Pressure required for a target lattice parameter c in ZnTe (wurtzite)

Question: at which pressure does the lattice parameter c of ZnTe (wurtzite) reach 6.9942 Å, within 0.0100 Å? The answer is obtained from SCAN calculations in VASP. Calculations are available only at 0, 2, 4 and 6 GPa.

The search begins at 6 GPa with a result of 6.8502 Å. The result is too low. The next setting, 2 GPa, was taken on the side indicated by the fact that pressure usually shortens the lattice parameters. It gave 6.9915 Å. The deviation from the target 6.9942 Å is within the tolerance, so the search stops here.